For InSe (C2/m), the number of layers is to be found at which the band gap comes to 1.7 eV ± 0.1 eV. Each setting is calculated with LDA in SIESTA. Before these calculations, the crystal structures had been relaxed with PBE+D3(BJ). Within this protocol, a run can be made at each of 1, 2, 3 and 4 layers, and at no setting outside this list.

The first run, at 4 layers, gives 1.2 eV. The starting setting was the most extreme one available, and the value it produced was too low. It follows that the answer must lie among the settings on one side only. The next step therefore takes 2 layers, with the result 1.4 eV. The change was in the right sense but too small. A run further along, at 1 layer, returns 1.7 eV. This value satisfies the tolerance, so the protocol stops at this point.

For reference, every run from the steps above is collected here in the order it was made.

| layers | band gap (eV) |
|---|---|
| 4 | 1.2 |
| 2 | 1.4 |
| 1 | 1.7 |